The task was to determine at which strain along [100] under uniaxial stress AlGa6As5P2 (Cm) has a uniaxial stress of 0.3 GPa to within 0.1 GPa. I answered it with GFN1-xTB runs in tblite 0.8.0. The available settings are limited to -1, -0.5, +0.5 and +1 %, and I have no runs at any other value.

I began with a run at -0.5 %, which gave -0.3 GPa. At this point the result is too low. I know that more stretching needs more tensile stress, so the next setting to try is +1 %. It gave 0.6 GPa.

The linear estimate from the two latest runs is +0.50 %. Taking the nearest setting, +0.5 %, I obtained 0.3 GPa. The result lies within the tolerance of the target, so no further runs are needed.